The density of AgF2 (Pbca) is to be brought to 5.849 g/cm³, with a tolerance of 0.006 g/cm³, by varying the biaxial strain in the (001) plane. All values are obtained from r2SCAN+D3(BJ) calculations in VASP. It is assumed that runs are possible at 0, +1, +2 and +3 % and at no other settings.

A first run is made at 0 %, and a value of 5.926 g/cm³ is obtained. The next setting is fixed by the observation that stretching a crystal usually lowers its density. As the present value is too high, the run is made at +2 %. It gives 5.847 g/cm³. The result agrees with the target within the tolerance, so the search is stopped after two runs. By interpolation between the runs, a value of exactly 5.849 g/cm³ is estimated at approximately +1.95 %.